**Adjusting strain along [100] under uniaxial stress to reach a target density in W2As3 (C2/m)**

This section finds the strain along [100] under uniaxial stress at which the density of W2As3 (C2/m) comes to 11.034 g/cm³, within 0.004 g/cm³, using calculations with PET-OMat-S in UPET. Calculations are available only at -0.8, 0, +0.8 and +1.6 %.

The search begins at 0 %, which gives 11.063 g/cm³. So far the value is too high. It is known that stretching a crystal usually lowers its density, and this points to +1.6 % as the next setting. The calculation there gives 11.006 g/cm³.

By a linear estimate from the last two runs, the target lies at about +0.81 %. The closest setting that can be used is +0.8 %, and it gives 11.034 g/cm³. This meets the target of 11.034 g/cm³ within the tolerance, which ends the search.